The question is which of 12 films with (001) faces has an electron affinity of 3.7 eV, within 0.2 eV. We calculate the electron affinity one candidate at a time, with PBEsol in CP2K.

For each candidate the band gap is known from earlier calculations, and the values are as follows.

```
candidate     crystal structure                     film  band gap (eV)
TaCuS3(001)                Pnma                    5.8 Å            0.3
MgF2(001)                rutile                    7.6 Å            5.8
SnO2(001)                  Pa-3                    5.2 Å            0.9
ScTaO4(001)                P2/c                    7.7 Å            3.0
LaNbO4(001)              I4_1/a                    8.8 Å            3.9
NiWO4(001)                 P2/c                    7.4 Å            0.3
ZrTiO4(001)                P2_1                   15.3 Å            2.5
SrS(001)                      –  15 Å, Sr at the surface            2.3
Sn3S2O4(001)                  –    8 Å, S at the surface            0.8
NbInO4(001)                P2/c                    7.7 Å            2.6
NaF(001)              rock salt                   11.7 Å            5.8
PbS(001)              rock salt                   18.0 Å            0.9
```

Among films with (001) faces, a larger band gap has mostly gone with a smaller electron affinity in earlier results. We use this to decide which candidate to try. For NiWO4(001), the first candidate, the electron affinity is 6.0 eV. Too high. The next candidate, NbInO4(001), has a larger band gap of 2.6 eV and gives 4.0 eV. From a linear estimate based on the last two results, the target lies at a band gap of about 2.9 eV. The nearest remaining candidate, ScTaO4(001) with 3.0 eV, gives 3.6 eV. The search is complete after three runs, since this crystal meets the requirement.